I searched for the share of Hf replaced by Zr that gives SrHfO3 (I4/mcm) a band gap of 3.823 eV, accepting a deviation of 0.020 eV. All runs used LDA with GPAW. These values refer to structures relaxed beforehand with PBEsol. Please keep in mind that only 0, 25, 50, 75 and 100 % can be computed. Intermediate settings are not accessible.

At 100 %, the calculation gives 3.655 eV.

With the first run at the end of the available range giving a value that is too low, all remaining settings lie on one side of it. Of these, 50 % is tried next and gives 3.810 eV.

This meets the target within the tolerance. The search is complete after two runs.